## Finding the share of Sb replaced by P that gives InSb (zinc blende) a chosen maximum zone-centre vibration frequency

This section looks for the share of Sb replaced by P at which InSb (zinc blende) has a maximum zone-centre vibration frequency of 259 cm⁻¹. A deviation of 4 cm⁻¹ is allowed. The calculations use PBE in VASP. Results can be computed for 0, 25, 50, 75 and 100 %, but not for any other setting.

The first calculation is at 75 %. The result is 282 cm⁻¹. So far the value is too high. A single run cannot show the direction. The next run is at 25 %. It gives 258 cm⁻¹. This value is close enough to 259 cm⁻¹. No further runs are needed. Interpolation between the runs suggests that 259 cm⁻¹ is reached exactly at about 27.1 %.